Band gap of crystals of space group P-4: screening for a target value

A crystal with a band gap of 3.23 eV (tolerance 0.10 eV) is sought among 8 crystals of space group P-4. Each candidate is calculated in turn, using PBE in the unnamed code.

Earlier calculations give the mean nearest-neighbour distance of all candidates. They are collected in the following table.

```
candidate  mean nearest-neighbour distance (Å)
LiI3O8                                    1.88
ZnGeAsP                                   2.41
GaCuSeS                                   2.36
NaLiI6O16                                 1.89
Pt8PI                                     2.44
Ni8PI                                     2.22
Pd8PI                                     2.41
NaI3O8                                    1.90
```

Earlier results for crystals of space group P-4 show that those with a larger mean nearest-neighbour distance mostly have a smaller band gap. This trend, which holds for crystals of space group P-4, was used to guide the choice.

The search begins with Pt8PI, which gives 0.00 eV. Since the result is too low, NaI3O8 follows, its mean nearest-neighbour distance being smaller at 1.90 Å. It gives 3.20 eV. With this result the search ends, since this crystal is the one being looked for.